**Locating a wanted band gap among crystals that contain nitrogen**

Among 11 crystals that contain nitrogen, the search is for a crystal with a band gap of 3.353 eV, within 0.080 eV, and the candidates are taken one by one and calculated with PBEsol0 using VASP. The calculations start from crystal structures that had already been relaxed with PBEsol. The mean atomic mass of each candidate is already known and is listed in the table below.

```
candidate   structure  mean atomic mass (u)
GaN          wurtzite                  41.9
Hf3Sn3N8         R-3m                  71.7
YScInN3          Imm2                  48.5
Ge3N4          P6_3/m                  39.1
YAl2N3           P3m1                  30.8
InN          wurtzite                  64.4
GaIn2N3        I4/mmm                  56.9
Sc2GaIn3N6       C2/m                  49.0
Al7As2P3N2         Cm                  32.8
Y2GaN3         I4/mmm                  48.3
YScGaN3          P3m1                  40.9
```

Previous results for crystals that contain nitrogen suggest an opposing trend: where the mean atomic mass is higher, the band gap is mostly smaller, and the search draws on this.

1. For the first candidate, YAl2N3, the result is 3.965 eV.
2. The result is too high, so a candidate with a higher mean atomic mass is needed, and Ge3N4, at 39.1 u, gives 4.224 eV.
3. This result for Ge3N4 departs from the expected trend and moves away from the target, a sign that other factors besides the mean atomic mass play a part. The search is therefore continued. Because the value exceeds the target, Sc2GaIn3N6 is tried next, since its mean atomic mass of 49.0 u is higher. It returns 3.404 eV.

This is accordingly the crystal that the search set out to find.